The task is to pick, from 10 crystals of two elements, a crystal whose Debye temperature is 340.70 K, give or take 20.00 K. Each candidate is calculated in turn with PET-MAD-S 1.6, using UPET 0.3.1.

The table below lists the mean nearest-neighbour distance of each candidate, known from earlier calculations.

| candidate | structure | mean nearest-neighbour distance (Å) |
|---|---|---|
| LiF | rock salt | 2.003 |
| Al7Ag | Cmmm | 2.820 |
| TaIr3 | Cu3Au type | 2.760 |
| TaC | P6_3/mmc | 2.129 |
| YB2 | P6/mmm | 2.180 |
| MgAu | CsCl type | 2.839 |
| LaB6 | Pm-3m | 1.883 |
| LiZn5 | P-62m | 2.658 |
| GaP | rock salt | 2.556 |
| IrW7 | Pm-3 | 2.573 |

Earlier results for crystals of two elements show that those with a larger mean nearest-neighbour distance mostly have a lower Debye temperature. We can use this to guide our choice among the candidates. Our first choice is MgAu, and the calculation gives 214.21 K. Too low, so next comes IrW7 with a smaller mean nearest-neighbour distance of 2.573 Å, giving 333.87 K. We can stop here: this crystal meets the target of 340.70 K.